Among 12 crystals of space group Pmn2_1, the aim is to find one with a bulk modulus of 193.8 GPa, within 7.0 GPa. The bulk modulus is calculated with MACE-MPA-0+D3(BJ) in MACE, one candidate at a time.

The table below lists the formation energy for each candidate. These values come from earlier calculations.

```
candidate  formation energy (eV/atom)
HfSnO4                        -2.8377
HfGeO4                        -2.7652
ScAlN2                        -1.6350
ScInO3                        -2.6103
GaInSe2                       -0.5453
ScTiO3                        -3.3293
HfSiO4                        -3.1867
In2SeS                        -0.5554
GaAlAs2                       -0.3736
GaAlN2                        -1.0913
InAlN2                        -0.7464
In2TeSe                       -0.3826
```

In crystals of space group Pmn2_1, the bulk modulus and the formation energy have mostly varied in opposite directions in earlier results. The search relies on this tendency when choosing candidates. The search starts with HfSiO4, which gives 237.2 GPa. The target lies below this value. The next crystal should have a higher formation energy, and ScInO3, at -2.6103 eV/atom, is chosen. Its result is 158.5 GPa. Drawing a straight line through the two latest results gives a formation energy of roughly -2.8688 eV/atom. Among those left, HfSnO4 lies nearest, at -2.8377 eV/atom. It yields 200.1 GPa. This crystal meets the target of 193.8 GPa within the tolerance. Three runs were needed in total.